The search covers 11 crystals of three elements, with a target longitudinal speed of sound of 8.490 km/s and a tolerance of 0.100 km/s. Calculations are made with rigid-ion Morse in LAMMPS, one candidate at a time.

Values of volume per atom already calculated for the candidates are collected in the following table.

```
candidate,structure,volume per atom (Å³)
BaGe2O5,P-1,12.47
MgCoO2,R3m,12.07
Ba3Zr2O7,I4/mmm,16.11
Li8SnO6,P6_3cm,10.10
BaZr2O5,C2/m,15.35
Mg2NiO3,Immm,9.41
ZrTiO4,R-3m,10.52
Sc2ZrO5,Cmc2_1,13.68
SnSiO4,P-42_1m,10.08
ZnGe2O5,Cmcm,10.63
MgZnO2,Cm,11.84
```

Earlier results for crystals of three elements show that those with a larger volume per atom mostly have a lower longitudinal speed of sound. This is used to guide the choice of candidates.

First, BaGe2O5 is calculated. Its longitudinal speed of sound is 5.502 km/s.

The result is too low. SnSiO4, whose volume per atom is smaller at 10.08 Å³, follows and gives 8.441 km/s.

The crystal sought is thus identified after two runs.